## Tuning the density of Li2TaNbO6 (R-3) through the pressure

Which pressure brings the density of Li2TaNbO6 (R-3) to 6.120 g/cm³, within 0.020 g/cm³? SevenNet-0 calculations in SevenNet 0.13.0 give the answer. We can run at 0, 2, 4, 6 and 8 GPa only.

The first run, at 0 GPa, gives 5.792 g/cm³. The current result is too low. This points to 4 GPa, because pressure raises the density, and the run at 4 GPa gives 5.964 g/cm³. Drawing a straight line through the last two results puts the target near 7.6 GPa. The closest available setting is 8 GPa, which gives 6.119 g/cm³. That is close enough to the target of 6.120 g/cm³, and the search stops after three runs.